### The band gap of crystals that contain silicon: a search for a target value

Which crystal should we pick? The candidates are 12 crystals that contain silicon. The goal is a band gap of 7.6 eV, within 0.3 eV. We compute the band gap of each candidate separately, with HSEsol in VASP 6.6.1. Before these calculations, each structure was relaxed with PBEsol.

The table below lists the mean atomic mass of each candidate. These values are already known.

```
candidate      structure  mean atomic mass (u)
HfSiGePbO8            P2                    51
SiPbC2              P3m1                    65
SiO2            P4_12_12                    20
SnSiO4              Cmmm                    35
ZrSiGePbO8            P2                    44
SiSn3O8             Pmm2                    43
SiO2            P4_2/mnm                    20
Li4Hf2SiGeO10      P-4m2                    36
TiSi2O6               C2                    22
OsSi               P2_13                   109
ZrSi4GeN8             Pm                    28
SiSn                Imm2                    73
```

Among crystals that contain silicon, a higher mean atomic mass mostly goes with a smaller band gap. This guides our choice.

We begin with HfSiGePbO8. Its calculated band gap is 3.1 eV. With the result below the target, the search moved to SiO2 (P4_12_12), whose mean atomic mass is lower at 20 u, and obtained 7.4 eV. This crystal meets the target, 7.6 eV, and we stop after two runs.